We look for the biaxial strain in the (10-10) plane that brings the strain normal to the plane of ZnHgSe2 (P3m1) to 1.38 %, allowing a deviation of 0.10 %. The runs are Stillinger-Weber calculations carried out in LAMMPS. Here the available settings are -1.6, -0.8, +0.8 and +1.6 %, and results exist for no others.

The first run, at +0.8 %, gives −0.69 %.
The result up to now is too low. It is known that a crystal that is stretched in a plane usually gets thinner across it, so the setting should be changed in that sense, and we therefore try −0.8 %, obtaining 0.72 %.
A straight line through the last two runs reaches the target at about −1.55 %. The nearest available setting is −1.6 %, which gives 1.40 %.
That is close enough to the target, and the search is complete after three runs.